## Searching crystals of space group R3m for one with the wanted band gap

Here is how I searched 9 crystals of space group R3m for a band gap of 0.43 eV, to within 0.09 eV. Each candidate was calculated separately with B3LYP in the unnamed plane-wave code. The atomic positions and cells were taken from a prior r2SCAN relaxation. Here are the candidates with their mean atomic mass, which I had beforehand:

```
candidate    mean atomic mass (u)
Al7Sb2As2P3                    48
Al3Ga2AsP4                     42
Ga2In2As3P                     78
Al3In2AsP4                     51
Al3B2AsP4                      30
Ga2In2SbAs3                    89
B7Sb2As2P3                     40
Ga7Sb2As2P3                    70
Cd2Hg2Te3Se                   136
```

I chose with one rule in mind: for crystals of space group R3m, earlier results show the mean atomic mass and the band gap mostly move in opposite directions, so a higher mean atomic mass points to a smaller band gap.

1. The first crystal I calculated was Al3Ga2AsP4, which gave 2.73 eV.
2. That was too high. I tried Cd2Hg2Te3Se next, with a mean atomic mass of 136 u, which is higher, and found 0.44 eV.

That makes this the crystal I was after, matching 0.43 eV closely enough.